**Screening crystals of space group R3m for a target volume per atom**

The task is to find, among 14 crystals of space group R3m, a crystal whose volume per atom is 34.962 Å³ to within 0.600 Å³. Each candidate is calculated in turn with PET-MAD-S 1.6+D3(BJ), using UPET 0.3.1. We can use the mean atomic mass, which is already known for all candidates, and which the table below lists.

\begin{tabular}{lr}
\hline
candidate & mean atomic mass (u) \\
\hline
BiSbTeS2 & 104.49 \\
BiPTe2Se & 114.83 \\
InSbSe3 & 94.70 \\
LuAuH2F2 & 68.66 \\
AlGa4P5 & 46.07 \\
CuInS2 & 60.62 \\
ZnCdSeS & 72.21 \\
Cd3Hg2Te5 & 137.64 \\
Al3GaAs3P & 50.80 \\
Mg7Se3S4 & 38.23 \\
YInN2 & 57.94 \\
TaVMo2O11 & 39.99 \\
ScInCdO4 & 48.03 \\
ZnSnN2 & 53.03 \\
\hline
\end{tabular}

The choice of candidates is guided by earlier results for crystals of space group R3m, in which a higher mean atomic mass mostly comes with a larger volume per atom.

The calculation for LuAuH2F2, our first candidate, yields 14.462 Å³. Since we are below the target, the next candidate should have a higher mean atomic mass. We choose Cd3Hg2Te5, whose mean atomic mass is 137.64 u, and get 34.651 Å³. That makes this crystal the one sought, and no further candidates need to be checked.